This search asks which strain along [100] under uniaxial stress gives SrHfAl2O6 (Imm2) a minimum direct gap of 4.19 eV, within 0.01 eV. The calculations are done with PBE in Quantum ESPRESSO 7.5. Runs can be done at -4.5, -3, -1.5 and 0 %, but not at any setting in between or beyond.

The first run, at 0 %, gives 4.14 eV.

The first run used the setting at one end of the range, and its value came out too low. That leaves only settings on one side, so the next run uses -1.5 %. It gives 4.18 eV.

That meets the target of 4.19 eV. The search is complete after two runs.